A search over the biaxial strain in the (0001) plane for the volume per atom of SiC (R3m)

Using Tersoff as run in LAMMPS 22 Jul 2025, calculations are performed for SiC (R3m) at several values of the biaxial strain in the (0001) plane until its volume per atom lies within 0.03 Å³ of 10.46 Å³. Runs can be carried out only at -1, 0, +1 and +2 %, so the answer has to be found among these settings.

Starting at −1 %, the calculation returns 9.90 Å³.

Stretching a crystal usually gives it more volume, as is known from physics. With the current value too low, this fixes the side on which the next setting lies, and 0 % was therefore run. Its result was 10.09 Å³.

Drawing a straight line through the last two runs places the target near +1.9 %. The closest setting that can be used is +2 %, and there the result is 10.46 Å³.

With this result the target of 10.46 Å³ is met within the tolerance, and the search ends.